**A hunt through crystals that contain arsenic for a given minimum direct gap**

We look among 12 crystals that contain arsenic for a minimum direct gap of 1.076 eV, within 0.060 eV. The minimum direct gap is computed for a single candidate at a time, using PBE in GPAW 26.7.0. A separate method, PBEsol, was used earlier to relax the crystal structures. The table below gives the mean atomic mass of each candidate, which is known in advance.

| candidate | structure | mean atomic mass (u) |
|---|---|---|
| NiAs2 | C2/c | 69.5 |
| AlGa2AsP2 | Cm | 50.5 |
| AgAsF4 | Cmmm | 43.1 |
| Al3BiAsP | Imm2 | 66.0 |
| CaAs2C | R-3m | 50.5 |
| Ba4As2O | I4/mmm | 102.2 |
| Al6Sb2AsP3 | Pm | 47.8 |
| Sr4As2O | I4/mmm | 73.8 |
| Al2In2AsP3 | Pm | 56.4 |
| LiAsO3 | R-3 | 26.0 |
| Ga3In2As5 | C2 | 81.3 |
| LiBeAs | P4/nmm | 30.3 |

For crystals that contain arsenic, earlier results point one way. When the mean atomic mass is higher, the minimum direct gap is mostly smaller. That helps decide which candidate to try.

First up is Ba4As2O, with a minimum direct gap of 0.611 eV. To bring the value up, we need a lower mean atomic mass. Ga3In2As5 has 81.3 u and gives 0.149 eV. The result for Ga3In2As5 moved away from the target, against the rule of thumb. So the mean atomic mass is not all that counts. The search goes on. To bring the value up, we need a lower mean atomic mass. Al2In2AsP3 has 56.4 u and gives 1.112 eV. That is close enough to 1.076 eV. The search among the crystals ends here.